# Number of layers as a means to set the electron affinity of ZrS2 (CdI2 type)

The question is at which number of layers the electron affinity of ZrS2 (CdI2 type) reaches 5.343 eV, within 0.005 eV. Calculations with r2SCAN in VASP 6.6.1 answer it. The geometry of each crystal was relaxed beforehand, using r2SCAN+D3(BJ). The available runs are limited to 1, 2, 3 and 5 layers.

The search starts at 1 layer. This gives 5.241 eV. Too low a result at the end of the range leaves only one direction open. The first run gave such a result. The next run therefore uses 2 layers. It yields 5.296 eV. The direction was right, but the step was too small. A run further on, at 3 layers, gives 5.321 eV. The last step went the right way, but not far enough. The next run is at 5 layers, further on. It gives 5.343 eV. With this, the target is reached. Four runs were needed in total.